## Choosing pressure to set the lattice parameter c of ZrNbCN (P4/mmm)

Question: what pressure gives ZrNbCN (P4/mmm) a lattice parameter c of 4.4929 Å, within 0.0040 Å? The runs below use PBEsol as implemented in GPAW 26.7.0. Available settings: 0, 4, 8, 12 and 16 GPa. Calculations at other settings are not possible.

At 16 GPa, the result is 4.4530 Å. The value so far is too low. Since pressure usually shortens the lattice parameters, I moved to 12 GPa, which gives 4.4717 Å. Drawing a straight line through the last two results puts the target near 7.5 GPa. At 8 GPa, the nearest setting, I obtain 4.4914 Å. It matches the target of 4.4929 Å within the tolerance. Search complete.